# Locating the share of P replaced by As at which TaP (I4_1md) attains a given density

Using UPET with PET-OMAD-S, we determine the share of P replaced by As at which the density of TaP (I4_1md) comes to 11.91 g/cm³, allowing a tolerance of 0.05 g/cm³. Runs are limited to 0, 25, 50, 75 and 100 %, and no intermediate settings are available.

Starting at 100 %, we obtain 12.44 g/cm³. At the extreme setting used first, the value was too high. Settings on one side are therefore the only ones left, and 75 % was tried next. It gave 12.19 g/cm³. A linear estimate from the last two results places the target near 47 %. We therefore run at 50 %, the closest available setting, and obtain 11.93 g/cm³. This meets the target: at 50 % the value is 11.93 g/cm³, after three runs in total.

For reference, every run discussed so far is summarised below, in the order in which it was made.

<table>
<tr><th>share replaced (%)</th><th>density (g/cm³)</th></tr>
<tr><td>100</td><td>12.44</td></tr>
<tr><td>75</td><td>12.19</td></tr>
<tr><td>50</td><td>11.93</td></tr>
</table>